This section seeks, among 12 crystals of space group P-4m2, one whose volume per atom is 20.9 Å³ within 0.6 Å³. Each candidate is calculated in turn with WC in GPAW.

For all candidates, the known mean atomic mass is given in the following table.

| candidate | mean atomic mass (u) |
|---|---|
| AlB3P4 | 22.9 |
| HfSn3O8 | 55.2 |
| InAgSe2 | 95.2 |
| KInSe2 | 78.0 |
| Zn2SeS | 60.4 |
| MgZnS2 | 38.5 |
| Hg2SeS | 128.1 |
| Cd2SeS | 84.0 |
| InCuSe2 | 84.1 |
| In3AgAs2Se2 | 95.0 |
| Ge3Pb | 106.3 |
| Al3GaAs2N2 | 41.1 |

Earlier results for crystals of space group P-4m2 show that those with a higher mean atomic mass mostly have a larger volume per atom. This guides the choice among the candidates.

With HfSn3O8 as the first candidate, the result is 11.3 Å³. To bring the value up, the next candidate is InAgSe2, whose mean atomic mass is higher at 95.2 u. The result is 27.3 Å³. The last two results, joined by a straight line, point to a mean atomic mass of about 79.2 u. With 78.0 u, KInSe2 comes closest of the remaining candidates. Its result is 34.2 Å³. With KInSe2, the result departs from the target rather than approaching it, so mean atomic mass does not account for everything. The search proceeds. Since the value is too high, a crystal with a lower mean atomic mass is chosen next. This is Zn2SeS, with 60.4 u, and it gives 20.7 Å³. The tolerance is satisfied, which identifies this crystal as the one the search was looking for.